The question is which pressure gives NbAl4Mo (F222) a lattice parameter a of 4.89 Å, to within 0.01 Å. I answered it with PBE calculations in SIESTA. Runs are only available at 0, 5, 10 and 15 GPa.

The first run, at 0 GPa, gives 5.04 Å. Pressure usually shortens the lattice parameters. With the current value too high, that points to 5 GPa, and the run there gives 4.99 Å. A straight line through the last two runs reaches the target at about 15.0 GPa. The nearest available setting is 15 GPa, which gives 4.90 Å. That is close enough, so the search stops after three runs.